For Ti3NbO8 (P2/m), the biaxial strain in the (100) plane is sought at which a density of 4.494 g/cm³ is obtained, with a tolerance of 0.010 g/cm³. All runs were carried out with rVV10 in the unnamed plane-wave code. The set of settings for which runs are possible is limited to -3, -1.5, 0, +1.5 and +3 %.

The first calculation, at 0 %, gives 4.545 g/cm³. It is known that stretching a crystal usually lowers its density. With the value so far too high, +3 % was therefore calculated next, giving 4.448 g/cm³. A straight line through the last two results reaches the target at about +1.6 %. The nearest available setting, +1.5 %, gives 4.497 g/cm³. The result therefore agrees with the target of 4.494 g/cm³ within the tolerance, so no further runs were made. In total, three runs were required.